Biaxial strain in the (0001) plane and the volume per atom of MoN (WC type)

At which biaxial strain in the (0001) plane does the volume per atom of MoN (WC type) come to 10.30 Å³, within a tolerance of 0.02 Å³? This is established through calculations with r2SCAN using the unnamed plane-wave code. Results can be obtained at 0, +0.8, +1.6 and +2.4 %, and at no other settings.

The starting point is 0 %, which gives 10.07 Å³. It is known that stretching a crystal usually gives it more volume. As the value at this stage is too low, the search proceeds to +1.6 %, which gives 10.30 Å³. The value falls within the accepted tolerance, which brings the search to an end after two runs.